Using SevenNet at the SevenNet-l3i5 level, we calculate the shear modulus of 16 crystals that contain magnesium one at a time until a value of 38.7 GPa, within 3.0 GPa, is found.

The table below gives the formation energy of each candidate, taken from previous calculations.

<table>
<tr><th>candidate</th><th>formation energy (eV/atom)</th></tr>
<tr><td>MgSb2O6 (C2/m)</td><td>−1.58</td></tr>
<tr><td>MgIn4CdO8 (F-43m)</td><td>−1.66</td></tr>
<tr><td>Mg4Ta2O9 (P3)</td><td>−2.57</td></tr>
<tr><td>MgCo6Si6 (P6/mmm)</td><td>−0.48</td></tr>
<tr><td>MgHg4Te4Se (I-4)</td><td>−0.31</td></tr>
<tr><td>MgIn2GeO6 (R3)</td><td>−1.82</td></tr>
<tr><td>MgGaN (P4/nmm)</td><td>−0.43</td></tr>
<tr><td>MgZnHg3Te5 (Cm)</td><td>−0.37</td></tr>
<tr><td>Mg3ZnO4 (P4/mmm)</td><td>−2.35</td></tr>
<tr><td>Mg4Hf2SiGeN8 (P1)</td><td>−1.06</td></tr>
<tr><td>Mg3SnO (Pm-3m)</td><td>−1.07</td></tr>
<tr><td>MgHf2O5 (Cmcm)</td><td>−3.33</td></tr>
<tr><td>Mg2SnPBr3 (P4/mmm)</td><td>−0.91</td></tr>
<tr><td>Mg2Zn5SeS6 (R3m)</td><td>−0.95</td></tr>
<tr><td>MgAlGaO4 (Imma)</td><td>−2.55</td></tr>
<tr><td>MgZnCdS2O (Cmc2_1)</td><td>−1.16</td></tr>
</table>

For crystals that contain magnesium, earlier data suggest that the shear modulus is mostly lower where the formation energy is higher, which is used to direct the search. The search starts with MgZnHg3Te5, yielding 13.3 GPa. With the value too low, a lower formation energy is sought, and MgZnCdS2O (−1.16 eV/atom) is selected. It returns 19.5 GPa. As this falls short of the target, a crystal with a lower formation energy is chosen next: MgIn2GeO6, with −1.82 eV/atom, which gives 72.1 GPa. The last two results, joined by a straight line, point to a formation energy of about −1.40 eV/atom. Among the candidates left, MgSb2O6 is nearest, with −1.58 eV/atom, and gives 40.4 GPa. The result agrees with 38.7 GPa within the tolerance, so this crystal is the one sought.